The goal is a strain normal to the plane of −2.4 % for AlGaNi6 (P4/mmm), with a tolerance of 0.3 %. We vary the biaxial strain in the (001) plane and calculate each case with PET-OMat-S in UPET 0.3.1. Runs can only be made at -2, -1, +1 and +2 %.

We start at −1 %. The result is 1.2 %. Here the result is too high. Since a crystal that is stretched in a plane usually gets thinner across it, we can tell where to look rather than guess. The next run uses +1 %, and it yields −1.3 %. Drawing a straight line through the last two results, we expect the target near +1.9 %. We run at +2 %, the closest setting available, and obtain −2.6 %. That value is near enough to the target, so we stop after three runs.

The runs described so far are gathered below. Each row is one run, listed in the order in which it was made.

```
strain (%)  normal strain (%)
−1                        1.2
1                        −1.3
2                        −2.6
```